A search among crystals that contain molybdenum for a given formation energy: progress report

Which of the 12 crystals that contain molybdenum reaches a formation energy of −1.1493 eV/atom, within 0.0500 eV/atom? We answer this by calculating candidates one at a time with LDA in SIESTA. The table below lists the mean nearest-neighbour distance of each candidate, taken from earlier calculations.

| candidate | structure | mean nearest-neighbour distance (Å) |
|---|---|---|
| NbMo3 | Immm | 2.714 |
| Mo2GeC | P-6m2 | 2.287 |
| Pt3Mo | I4/mmm | 2.717 |
| TiMo3CN3 | P3m1 | 2.137 |
| TaNbMo2As8 | P1 | 2.571 |
| WMo3Te8 | Pm | 2.735 |
| ReMoTe4 | P-6m2 | 2.702 |
| PtMoTeSe3 | P3m1 | 2.578 |
| Mo6PbS8 | R-3 | 2.415 |
| TaVWMoO11 | R3m | 1.776 |
| MoS2 | R3m | 2.390 |
| HfMoN | P3m1 | 2.133 |

We let earlier results guide the search. For crystals that contain molybdenum, those with a larger mean nearest-neighbour distance have mostly shown a higher formation energy. We started with NbMo3, which gives −0.0901 eV/atom. The target lies lower, so we went to a crystal with a smaller mean nearest-neighbour distance: Mo2GeC, at 2.287 Å, which gives −0.0577 eV/atom. For Mo2GeC the value went the wrong way, which shows that the mean nearest-neighbour distance alone does not decide the outcome. Since the value is too high, we picked TaVWMoO11, which has a smaller mean nearest-neighbour distance of 1.776 Å. The result is −2.5433 eV/atom. From a linear estimate through the last two points, the target corresponds to a mean nearest-neighbour distance near 2.063 Å. The closest candidate left is HfMoN, at 2.133 Å, which yields −1.2177 eV/atom. A linear estimate from the two most recent results gives a mean nearest-neighbour distance of about 2.151 Å. The nearest remaining crystal is TiMo3CN3, with 2.137 Å, and it gives −1.1702 eV/atom. That matches the target of −1.1493 eV/atom within the tolerance, and the search ends after five runs.